**A crystal with a set elastic constant C12, sought among crystals that contain potassium**

We look among 12 crystals that contain potassium for one with an elastic constant C12 of 124 GPa, within 3 GPa. The candidates are calculated one after the other with PBE, using the unnamed plane-wave code. Previous calculations provide the formation energy of each candidate, and the table below gathers them together.

| candidate | structure | formation energy (eV/atom) |
|---|---|---|
| RbKSn2O3 | R-3m | −1.42 |
| KLaNb2O6 | P4/mmm | −2.73 |
| K3Na2Br5 | I4/mmm | −1.73 |
| K4TaSbO6 | P3 | −1.85 |
| K2CaIN | P4/mmm | −0.54 |
| CsKPtBr3Cl3 | R3m | −1.20 |
| K4ZnSbAs | R3m | −0.45 |
| KYS2 | R-3m | −1.92 |
| KScTi2O6 | P4/mmm | −2.78 |
| K3SI | R3 | −1.22 |
| K4ZnBiAs | R3m | −0.41 |
| K2CdSiSe4 | I-4 | −0.87 |

Since earlier results for crystals that contain potassium show the elastic constant C12 mostly to be lower when the formation energy is higher, the candidates are chosen with this in mind. For the first candidate, K3SI, the elastic constant C12 comes out at 5 GPa. That is too low, so the next candidate is a crystal with a lower formation energy: KScTi2O6, whose formation energy is −2.78 eV/atom. It gives 125 GPa. That matches the target, 124 GPa, and the search ends here.